We ask at which biaxial strain in the (11-20) plane the strain normal to the plane of InAg (WC type) reaches 1.3 %, within 0.3 %. We answer this with PBEsol calculations in VASP 6.6.1. Calculations are available only at -2, -1, +1 and +2 %.

We begin with +1 %, which gives −2.0 %. The result to date is too low. The next step follows from the fact that a crystal that is stretched in a plane usually gets thinner across it. Setting −1 % gives 1.4 %.

This agrees with the target within the tolerance, and the search ends. By interpolation, the setting for exactly 1.3 % is about −0.94 %.